The task is to find the strain along [100] under uniaxial stress that brings the volume per atom of Ti2NbN3 (Immm) to 10.13 Å³ within 0.01 Å³. I use PET-OMat-S in UPET for each run. For the calculations, I am limited to -1.5, -0.75, 0, +0.75 and +1.5 %.

I start at 0 %, which gives 10.11 Å³.

With the value too low, I use the fact that stretching a crystal usually gives it more volume and pick +1.5 % next. This gives 10.17 Å³.

I draw a straight line through the last two results. It meets the target near +0.50 %, so I run at +0.75 %, the closest setting, and get 10.14 Å³.

The result lies within the tolerance, and I end the search.